To find the pressure at which GaIn2Sb2As (P3m1) has a lattice parameter c of 10.730 Å (within 0.020 Å), I ran a series of RPBE calculations in the unnamed code. Please keep in mind that only 0, 1.5, 3, 4.5 and 6 GPa can be computed. Intermediate settings are not accessible.

At 0 GPa, the calculation gives 11.135 Å.

At this point the result is too high. It is known that pressure usually shortens the lattice parameters, so the search moves to 3 GPa. This gives 10.897 Å.

Drawing a straight line through the two most recent points puts the target near 5.1 GPa, so the next run is at 4.5 GPa, the closest setting available, and it yields 10.802 Å.

A straight line through the last two runs reaches the target at about 5.6 GPa. The nearest available setting is 6 GPa, which gave 10.718 Å.

This lies within the tolerance, so the search ends here.